## Choice of strain along [001] under uniaxial stress for a required volume per atom in SnSe2O6 (Pa-3)

The volume per atom of SnSe2O6 (Pa-3) depends on the strain along [001] under uniaxial stress. Target: 15.350 Å³, tolerance 0.006 Å³. Each run is a PET-MAD-S 1.6 calculation in UPET. The calculations cover -1.5, -0.75, 0, +0.75 and +1.5 %. No other settings are available.

Run 1 at 0 % gives 15.387 Å³. The last result was too high. The next step follows because stretching a crystal usually gives it more volume. It is -0.75 %, which gives 15.361 Å³. Moving the right way, but not yet there. Next run: -1.5 %. It gives 15.333 Å³. No setting meets the tolerance. The target 15.350 Å³ lies between the results for -1.5 % and -0.75 %, two neighbouring settings. Neither is close enough. The nearest is -0.75 %, with 15.361 Å³. A straight line between the two results reaches the target at about -1.04 %.